We search for the pressure at which the lattice parameter a of AlNi (CsCl type) reaches 2.847 Å within 0.002 Å, using PET-OMAD-S calculations in UPET. The available settings are limited to 0, 2.5, 5 and 7.5 GPa.

The first run, at 0 GPa, gives 2.863 Å.

We know that pressure usually shortens the lattice parameters. As the present value is too high, the search continues with 5 GPa and obtains 2.835 Å.

A straight line through the last two runs reaches the target at about 2.9 GPa. The nearest available setting is 2.5 GPa, which gives 2.848 Å.

The result meets the target of 2.847 Å within the tolerance, so the search stops after three runs.